The biaxial strain in the (001) plane is sought at which the volume per atom of Ti3VSi8 (Amm2) comes to 13.232 Å³, within 0.020 Å³. The volume per atom is calculated with LDA in VASP 6.6.1. Restriction: the setting is limited to -2.4, -1.6, -0.8 and 0 %.

First run, at 0 %: 13.382 Å³.

Result so far: too high. Known relation: stretching a crystal usually gives it more volume. Next setting accordingly: -0.8 %. Value: 13.239 Å³. That meets the target of 13.232 Å³ within the tolerance, so no further run is needed.